To find a maximum zone-centre phonon frequency without LO shift of 215.86 cm⁻¹, within 10.00 cm⁻¹, among 11 crystals of space group P-4m2, we evaluate the candidates one at a time with LDA in CP2K.

The following table reports the bulk modulus of each candidate as known from earlier calculations.

| candidate | bulk modulus (GPa) |
|---|---|
| AlIn5Bi6 | 42.0 |
| GaInN2 | 167.6 |
| GeSn2C | 85.3 |
| GaInSb2 | 50.4 |
| In2PN | 97.3 |
| GaInP2 | 79.3 |
| Si3Ge | 91.5 |
| CdHgI4 | 17.0 |
| ZnCdSe2 | 30.4 |
| InAgSe2 | 60.0 |
| GaInAs2 | 65.4 |

The search draws on a trend among crystals of space group P-4m2: in earlier results, those with a higher bulk modulus mostly show a higher maximum zone-centre phonon frequency without LO shift.

First in line is GaInN2, with a calculated maximum zone-centre phonon frequency without LO shift of 626.75 cm⁻¹. Since the value is too high, the search moves to InAgSe2, whose bulk modulus is lower at 60.0 GPa. Its result is 210.37 cm⁻¹. This crystal fits the target of 215.86 cm⁻¹, and the search concludes after two runs in total.